The aim here is to find the share of Zr replaced by Ti that gives Zr2N2O (I4/mmm) a band gap of 1.520 eV, within 0.050 eV. All runs use LDA, in CP2K. Runs are available only at 0, 25, 50, 75 and 100 %.

Starting at 50 %, the value is 0.895 eV.
This is below the target. A second run, at 100 %, is needed to find the direction. It gives 0.511 eV.
The result is further from the target than before. The search turns to 25 %, on the other side. It gives 1.079 eV.
The value moved toward the target but did not reach it. So the next run is at 0 %, further along. It gives 1.513 eV.
The result is close enough to the target. The search took four runs.